For AlIn2As3 (I-4m2), the biaxial strain in the (110) plane is varied until the mean nearest-neighbour distance equals 2.575 Å within 0.002 Å. Each run is a PET-OMat-S calculation in UPET 0.3.1. The accessible settings are limited to -3.6, -2.4, -1.2 and 0 %.

The first run, at 0 %, gives 2.587 Å. Stretching a crystal usually moves its atoms apart. With the value too high, this points to -1.2 % as the next setting. Result: 2.576 Å. The result meets the target of 2.575 Å within tolerance. The search ends after two runs.